At which strain along [0001] under uniaxial stress does the volume per atom of Ti3GeO8 (P312) come to 22.76 Å³, within 0.02 Å³? Calculations with PBEsol in the unnamed code give the answer. Calculations are available only at the following settings: -4.5, -3, -1.5 and 0 %.

The first run, at -1.5 %, gives 23.03 Å³. The value so far is too high. Since stretching a crystal usually gives it more volume, the next run moves to -4.5 %, which gives 22.77 Å³. This is within the tolerance, so the search stops here.